This section identifies which of 9 crystals of two elements has a band gap of 5.67 eV, within 0.20 eV. We calculated candidates one by one with RPBE in Quantum ESPRESSO. All structures were first relaxed with PBE.

The table gives the mean atomic mass, known beforehand for all candidates.

| candidate | structure | mean atomic mass (u) |
|---|---|---|
| Si3Ge | C2/m | 39.22 |
| SiO2 | I-4 | 20.03 |
| Al2O3 | R-3c | 20.39 |
| AgBr | rock salt | 93.89 |
| V2H | I4_1/amd | 34.30 |
| SiO2 | P6_222 | 20.03 |
| ZrO2 | I4_1/amd | 41.07 |
| TaW | Cmmm | 182.39 |
| VN | WC type | 32.47 |

The choice of candidates followed a trend from earlier results for crystals of two elements. In these, the band gap mostly falls as the mean atomic mass rises. The first candidate is ZrO2. Its band gap is 3.95 eV. To raise the result, we chose SiO2 (I-4), whose mean atomic mass is lower (20.03 u). This gives 5.77 eV. This crystal meets the target of 5.67 eV, and the search ends.